Here the pressure serves as the setting to be tuned. The goal is a lattice parameter b of 3.0421 Å for HfTi2NbN4 (P2/m), within 0.0030 Å, as calculated with PBEsol in VASP. The search is restricted to 0, 4, 8, 12 and 16 GPa, since runs are possible at these settings alone.

The initial setting is 0 GPa. It gives 3.0554 Å. The value obtained so far was too high. It is known that pressure usually shortens the lattice parameters. The next run therefore used 4 GPa, on the side this points to. It gave 3.0417 Å. With this result, the target of 3.0421 Å is met within the tolerance. The search is complete. The setting for exactly 3.0421 Å, interpolated between the runs, is about 3.88 GPa.